## Crystals of two elements: search for a prescribed transverse speed of sound

This section describes a search among 8 crystals of two elements for one whose transverse speed of sound equals 2.1 km/s, within 0.1 km/s. Each candidate is calculated individually with PBEsol in VASP 6.6.1. The following table gives the mean nearest-neighbour distance of each candidate, taken from previous calculations.

| candidate | structure | mean nearest-neighbour distance (Å) |
|---|---|---|
| Li2O | antifluorite | 1.99 |
| PtMo3 | Pm-3n | 2.55 |
| Nb7Au | Im-3m | 2.82 |
| GeSn | P3m1 | 2.61 |
| HgTe | P3_221 | 2.74 |
| CaIn3 | Cu3Au type | 3.28 |
| Si3Sn | Cmcm | 2.40 |
| Cu2Ru | Immm | 2.48 |

Among crystals of two elements, a larger mean nearest-neighbour distance has mostly been found together with a lower transverse speed of sound in earlier results, and the search is directed accordingly.

The first calculation is carried out for Li2O and yields a transverse speed of sound of 5.9 km/s.

Since the result exceeds the target, the next candidate should have a larger mean nearest-neighbour distance. HgTe, at 2.74 Å, is selected and yields 1.3 km/s.

The straight line through the two latest results reaches the target at a mean nearest-neighbour distance near 2.61 Å. GeSn, whose mean nearest-neighbour distance of 2.61 Å is the closest among those left, gives 2.1 km/s.

This crystal meets the criterion, and no further candidates need to be examined.